Which of 10 crystals with the Heusler structure that contain copper reaches a longitudinal speed of sound of 6.0 km/s, within 0.1 km/s? PET-OMat-S calculations in UPET test one candidate at a time.

Earlier calculations already provide the volumes per atom of the candidates, shown here:

| candidate | volume per atom (Å³) |
|---|---|
| Sc2CuAg | 18.8 |
| CdCu2Pb | 18.7 |
| AlCuRu2 | 13.3 |
| CuRh2Sn | 15.0 |
| Al2CoCu | 12.4 |
| ScInCu2 | 16.5 |
| In2CoCu | 16.1 |
| Al2CuRh | 13.5 |
| Al2NiCu | 12.5 |
| Ti2CuMo | 15.1 |

Earlier results for crystals with the Heusler structure that contain copper show that a larger volume per atom mostly goes with a lower longitudinal speed of sound, which guides the choice.

Starting with CuRh2Sn, the calculated longitudinal speed of sound is 4.9 km/s. Since the result falls short of the target, the next candidate is chosen with a smaller volume per atom. This is Al2NiCu, with a volume per atom of 12.5 Å³, and its calculation yields 6.1 km/s. With this result the search has found its crystal, after two runs.